# Worked example: a target refractive index among crystals of four elements

Problem: 10 crystals of four elements are candidates for a refractive index of 1.962, within 0.030. We calculate them one by one with PBEsol in VASP 6.6.1.

From earlier calculations, the candidates have the following values of minimum direct gap.

```
candidate          minimum direct gap (eV)
MgZrAlIr (F-43m)                       1.4
KLiZnS2 (I-4m2)                        2.5
Li2TaNbO6 (Amm2)                       3.4
ZrHfTi2O8 (Imm2)                       2.5
Sr2TaBiO6 (R-3)                        2.3
Mg2NbAlO6 (Fm-3m)                      1.7
TiSi2GeO8 (P-1)                        1.7
Sc3Al2InN6 (P31m)                      2.4
KTeCN (Pbcm)                           2.7
LuScSi2O7 (C2)                         4.9
```

For crystals of four elements, earlier results show that those with a larger minimum direct gap mostly have a lower refractive index, so the choice follows minimum direct gap.

We start with LuScSi2O7: 1.863. Since the value is too low, Li2TaNbO6 follows, its minimum direct gap being smaller at 3.4 eV. It yields 1.833. With Li2TaNbO6, the result departs from the target despite the rule of thumb. Minimum direct gap is therefore not everything, and we proceed. To bring the value up, we choose a smaller minimum direct gap. KTeCN has 2.7 eV and gives 1.954. This is the crystal sought, found after three runs.